Finding the pressure that gives TiNbSiC (P4/mmm) a target volume per atom

For TiNbSiC (P4/mmm), we search for the pressure that gives a volume per atom of 13.59 Å³ within 0.02 Å³, using PBE in VASP. The data set contains runs at 0, 1.5, 3 and 4.5 GPa only.

The first run, at 0 GPa, gives 13.69 Å³.

The value so far is too high. Since pressure lowers the volume per atom, the search moves to 1.5 GPa, which gives 13.58 Å³. This value falls within the tolerance of the target, so the search ends here after two runs.